The task is to find the biaxial strain in the (0001) plane that brings the volume per atom of ZnCdSe2 (R3m) to 25.72 Å³, within 0.07 Å³. Calculations with PBEsol in VASP answer it. At present the workflow accepts just the settings 0, +1.5, +3 and +4.5 %.

The first result is 25.23 Å³, at 0 %.

The result so far is too low. Since stretching a crystal usually gives it more volume, the search moves to +1.5 %, which gives 25.70 Å³.

That meets the tolerance, and the search for 25.72 Å³ ends here.